Which of 10 crystals of space group Pm-3m has a density of 6.6 g/cm³, within 0.1 g/cm³? We answer this by calculating the density of one candidate after another with PBE in VASP. The candidates and their known mean atomic mass are as follows.

| candidate | mean atomic mass (u) |
|---|---|
| Cu4Sn | 74.6 |
| HoS4 | 58.6 |
| EuBe4 | 37.6 |
| LuTi3F | 67.5 |
| CaB3Sb3 | 62.5 |
| K3SrAg3 | 75.5 |
| LiAg4 | 87.7 |
| Lu3NbF | 127.4 |
| Yb3Be2 | 107.4 |
| La3O2 | 89.7 |

Among crystals of space group Pm-3m, a higher mean atomic mass mostly goes with a higher density, according to earlier results. The search uses this trend.

1. We start with HoS4, which gives 3.5 g/cm³.
2. Being below the target, the result calls for a higher mean atomic mass. The next candidate, La3O2 at 89.7 u, gives 6.5 g/cm³.

The search is thus complete after two runs, with this crystal as the result.